Here I determine the pressure at which TaAsTe4 (Cmmm) reaches a density of 7.124 g/cm³, within 0.010 g/cm³, by calculation with MACE-MPA-0 in MACE. Only the following settings can be computed: 0, 0.5, 1 and 2 GPa.

I start at 0 GPa, which gives 6.979 g/cm³. With the value too low, I use the fact that pressure raises the density and pick 1 GPa next. This gives 7.123 g/cm³. The result lies within the tolerance, and I end the search.